At which strain along [110] under uniaxial stress does the band gap of BaSr2Sn3O9 (P4/mmm) reach 1.713 eV, within 0.009 eV? We answer this with r2SCAN calculations in VASP. The available runs cover 0, +0.8, +1.6 and +2.4 % and no other settings.

The search begins at 0 %, with a result of 1.905 eV. Because the first run already sits at an extreme setting and its value is too high, the search can only move in one direction. The next run takes +0.8 % and yields 1.850 eV. From a linear estimate on the last two points, the target lies at about +2.79 %. The run at the nearest setting, +2.4 %, gives 1.716 eV. This lies within the tolerance of the target, so the search ends here.